We search 12 crystals of space group Pm for one with a Young's modulus of 132 GPa, within 4 GPa, computing candidates one by one with SevenNet-0 in SevenNet.

From earlier calculations, the formation energy of every candidate is already known:

| candidate | formation energy (eV/atom) |
|---|---|
| NiRu3Si4 | -0.6160 |
| SiGeSn2 | 0.1030 |
| CoPtRu2Si4 | -0.6506 |
| Co2Pt2Si3Ge | -0.5784 |
| La2LuYO6 | -3.4971 |
| Al5B3N8 | -1.0981 |
| Co3PdSi2Ge2 | -0.4204 |
| CoPtIr2Si4 | -0.6912 |
| HfCo2Si4Ge | -0.3541 |
| ZrHfTi2Si4 | -0.8352 |
| AlGa2As2P | -0.4345 |
| Ni3Ag2PdSn2 | -0.1026 |

Among crystals of space group Pm, a higher formation energy has mostly gone with a lower Young's modulus in earlier results, and the search uses this as a guide. The first candidate is HfCo2Si4Ge, with a Young's modulus of 97 GPa. Since the result falls short, the next pick has a lower formation energy: CoPtIr2Si4 at -0.6912 eV/atom, yielding 131 GPa. Here the search ends, since this is the crystal that was looked for.